Using GPAW with r2SCAN, we screen 10 crystals that contain beryllium one by one for a band gap of 2.51 eV within 0.10 eV. The formation energy of each candidate is known from earlier calculations, as listed below.

| candidate | structure | formation energy (eV/atom) |
|---|---|---|
| BeCu2S2 | I4/mmm | 0.233 |
| BePb2SeS2 | P3m1 | -0.574 |
| Ti3Be2Ga | P-3m1 | -0.239 |
| ZnBePb2As4 | Ama2 | -0.111 |
| Zn2BeSe2S | P3m1 | -0.877 |
| BaBe2As2 | I4/mmm | -0.770 |
| BeAl2P2S | P-6m2 | -0.414 |
| Be2SeS | P-4m2 | -1.074 |
| Be2SiGeAs4 | I-4 | -0.277 |
| Mg3ZnBe2Cd2S8 | P2 | -1.220 |

Guided by earlier results, in which crystals that contain beryllium with a higher formation energy mostly show a smaller band gap, the search proceeds accordingly.

BeAl2P2S is tried first, with a band gap of 0.74 eV. The result falls short of the target. Next is Be2SeS, with a lower formation energy of -1.074 eV/atom, which yields 2.99 eV. A straight line through the last two results puts the target at a formation energy of about -0.933 eV/atom. Of the remaining candidates, Zn2BeSe2S (-0.877 eV/atom) comes nearest and gives 2.54 eV. With this result, the crystal matching 2.51 eV is found.